# Searching among crystals that contain sulfur for a target maximum zone-centre phonon frequency without LO shift

The question here is which of 16 crystals that contain sulfur has a maximum zone-centre phonon frequency without LO shift of 386 cm⁻¹, within 10 cm⁻¹. The maximum zone-centre phonon frequency without LO shift is calculated for one candidate at a time with MACE-MPA-0 in MACE. For all candidates, the known mean atomic mass is given in the following table.

| candidate | mean atomic mass (u) |
|---|---|
| Fe2GeSeS2 (Pc) | 55 |
| SiGe2PbS5 (Cm) | 60 |
| SrTiSnPbS6 (F-43m) | 65 |
| Na4OsSN2 (P4/mmm) | 43 |
| Pb2SeS (P-4m2) | 131 |
| HfNb3S4O4 (Cmmm) | 54 |
| BaZrS3 (P3m1) | 65 |
| Li2ZnSiSe2S2 (C2) | 41 |
| Ge2BiSb3S8 (C222) | 70 |
| FeNiS4 (P2/m) | 40 |
| Hg2Pb3S5 (C2/m) | 118 |
| AlInS3 (R-3c) | 48 |
| YNbSN2 (P-6m2) | 48 |
| GaAuS2 (R-3m) | 83 |
| Sn3Te2S (P-3m1) | 107 |
| MgCuS2 (P-6m2) | 38 |

Earlier results for crystals that contain sulfur show that those with a higher mean atomic mass mostly have a lower maximum zone-centre phonon frequency without LO shift. This guides the choice among the candidates.

For Li2ZnSiSe2S2, the first candidate, the maximum zone-centre phonon frequency without LO shift comes out as 474 cm⁻¹. With the value too high, SiGe2PbS5 follows, having a higher mean atomic mass of 60 u. It gives 379 cm⁻¹. With this result inside the tolerance, the search among crystals ends after two runs.